Locating the biaxial strain in the (010) plane that gives Si2GeO6 (C222) a chosen band gap

Target: a band gap of 5.254 eV for Si2GeO6 (C222), within 0.009 eV. The setting varied is biaxial strain in the (010) plane, and each run uses r2SCAN in GPAW. No settings other than -2, -1, 0, +1 and +2 % are available for calculation.

The search starts at 0 %, which gives 5.316 eV. As the value is too high and the direction is not yet known, the next run is at -1 %. It yields 5.343 eV. A linear estimate from the last two runs puts the target near +2.3 %. The closest setting available, +2 %, gives 5.172 eV. From the last two runs, a linear estimate places the target at roughly +0.6 %. The run at +1 %, the nearest setting, yields 5.254 eV. This is within the tolerance, so the search ends.

The complete set of runs, listed in the order performed, is as follows.

```
strain (%),band gap (eV)
0,5.316
-1,5.343
2,5.172
1,5.254
```